To find which of 8 crystals that contain chlorine came to an effective electron mass of 0.41 mₑ, within 0.01 mₑ, candidates were calculated singly in Quantum ESPRESSO with rSCAN. Before these calculations, all structures had been relaxed with PBEsol. Earlier calculations had given the minimum direct gap for each candidate, listed in the table below.

```
candidate   structure  minimum direct gap (eV)
Cs2LiAgCl4       P4mm                     3.96
Cs2AgAuCl6     I4/mmm                     0.68
CaBrCl           P2/m                     5.39
Cs2KLiCl4        P4mm                     4.58
Cs3BrCl2        P-6m2                     4.98
SrCaPCl        P4/mmm                     0.34
CsRbCl2        P4/mmm                     5.66
AgCl        rock salt                     3.69
```

For crystals that contain chlorine, earlier results indicated that the effective electron mass was mostly larger where the minimum direct gap was larger. This rule guided the search.

1. The first candidate was CaBrCl, whose effective electron mass came out as 0.65 mₑ.
2. Since the value exceeded the target, the next candidate was Cs2AgAuCl6, with a smaller minimum direct gap of 0.68 eV. Its result was 0.32 mₑ.
3. Since the value fell short of the target, the next candidate was AgCl, with a larger minimum direct gap of 3.69 eV. Its result was 0.28 mₑ.
4. The result for AgCl moved away from the target, against the rule of thumb, so the minimum direct gap was not all that counted. To raise the value, Cs3BrCl2 was calculated next, its minimum direct gap being 4.98 eV and thus larger. The result was 0.41 mₑ.

This was the crystal sought, and the search ended after four runs.